Which of 9 crystals that contain magnesium has a band gap of 6.302 eV, within 0.100 eV? The band gap is calculated for one candidate at a time with r2SCAN+D3(BJ)-ATM in the unnamed plane-wave code.

Earlier calculations provide the formation energy of every candidate. The table shows them.

```
candidate        structure  formation energy (eV/atom)
Mg3CdSiSnO8            R3m                     -2.4570
Mg2Zn3CdO6            P31m                     -1.9788
MgGeN2              Pna2_1                     -0.7776
MgSnO2              P4/nmm                     -1.9650
CaMg2ZnCd2S6            Cm                     -1.3664
MgAl2O4             spinel                     -3.2881
Mg2Sn         antifluorite                     -0.2621
MgGeSb2              I-42d                     -0.1162
MgSnO2              P4_2mc                     -1.9089
```

Earlier results for crystals that contain magnesium show that a higher formation energy mostly goes with a smaller band gap. This guides the choice among the candidates.

First comes Mg2Zn3CdO6, with a band gap of 1.752 eV. Since this falls short of the target, the search moves to a lower formation energy. MgAl2O4 has -3.2881 eV/atom and gives 6.262 eV. This crystal is the one sought. No further candidates need checking.